This search looks for a crystal with a density of 12.93 g/cm³, within 0.30 g/cm³, among 12 crystals of space group P-6m2. The density is calculated with LDA in VASP, one candidate at a time. Each candidate's mean atomic mass is available before the search starts. The values are as follows.

| candidate | mean atomic mass (u) |
|---|---|
| ReMoSe2S2 | 84 |
| Al6NiCu | 36 |
| ZnHgPd6 | 113 |
| Cd3BiSbAs2 | 117 |
| NbVO4 | 35 |
| Ca2IBr3 | 74 |
| SrMg4Hf | 61 |
| BaSrO2 | 64 |
| ZrMoN2 | 54 |
| GaInPd4 | 102 |
| MnBN2 | 23 |
| GaHgS2 | 84 |

Earlier results for crystals of space group P-6m2 show that those with a higher mean atomic mass mostly have a higher density. This guides the choice of candidates. The search starts with NbVO4. The result is 5.27 g/cm³. The target is higher than this result. The next choice is ZnHgPd6, whose mean atomic mass is higher, at 113 u. It gives 12.77 g/cm³. The target of 12.93 g/cm³ is met by this crystal. The search stops after two runs.